The goal is to find which of 15 crystals of four elements has a shear modulus of 55 GPa, within 5 GPa. The shear modulus is calculated with PBEsol in VASP 6.6.1, one candidate at a time.

Earlier calculations give the mean nearest-neighbour distance for every candidate. We collect them in the following table.

| candidate | mean nearest-neighbour distance (Å) |
|---|---|
| InNi2AuBi (P3m1) | 2.618 |
| Zr2HfCN2 (P-3m1) | 2.259 |
| KNaAl2Ge2 (P4mm) | 2.811 |
| LuMgNO (P4/mmm) | 2.230 |
| AlGaCu2O4 (R-3m) | 1.875 |
| NaHfCuN2 (P-4m2) | 2.192 |
| Ga4Sb2AsP (P3m1) | 2.487 |
| In4SbAsP2 (P-42m) | 2.611 |
| YGaCu2O4 (P-3m1) | 1.901 |
| InBAsN (R3m) | 1.834 |
| SiGeP2O (Cc) | 1.926 |
| Mg4TiSiO8 (P3m1) | 1.821 |
| CsRbGe2I6 (Pm) | 2.964 |
| BaZrSeO2 (P4/mmm) | 2.418 |
| ZnSiAsP (P3m1) | 2.284 |

The choice of candidate follows earlier results. For crystals of four elements, the shear modulus mostly falls as the mean nearest-neighbour distance rises.

The search begins with YGaCu2O4. Its shear modulus is 35 GPa.

The value lies below the target. A crystal with a smaller mean nearest-neighbour distance is therefore next. This is Mg4TiSiO8, at 1.821 Å. The result is 57 GPa.

The target of 55 GPa is met within the tolerance. The search over crystals took two runs.